We want the pressure at which the lattice parameter a of In3Ni2 (P-3m1) reaches 4.2956 Å, within 0.0070 Å, and we find it with LDA calculations in CP2K 2026.2. We can only run calculations at 0, 3, 6 and 9 GPa, so those are the settings we have to work with.

We start at 0 GPa and get 4.3180 Å. Right now we are too high. Here the physics helps: pressure usually shortens the lattice parameters. That points us to 3 GPa, which gives 4.2830 Å. We end up stuck between 0 GPa and 3 GPa. They are neighbours, and 4.2956 Å lies between their results, yet neither is within the tolerance. 3 GPa comes closest with 4.2830 Å. A straight line between the two puts the target at roughly 1.9 GPa.